For ZrW3Se8 (Pmm2), the strain along [001] under uniaxial stress is sought at which the volume per atom equals 20.10 Å³ within 0.01 Å³. All runs use GFN1-xTB in tblite 0.8.0. Calculations are available only at the following settings: -1, -0.5, 0, +0.5 and +1 %.

A first calculation at -1 % returns 19.86 Å³. The value so far is too low. Since stretching a crystal usually gives it more volume, the next setting is 0 %, on the side this points to. It gives 19.98 Å³. The last two runs, joined by a straight line, point to roughly +1.00 %. +1 % is the closest setting available and yields 20.10 Å³. Here the result is close enough to 20.10 Å³ to fall within the tolerance, which ends the search.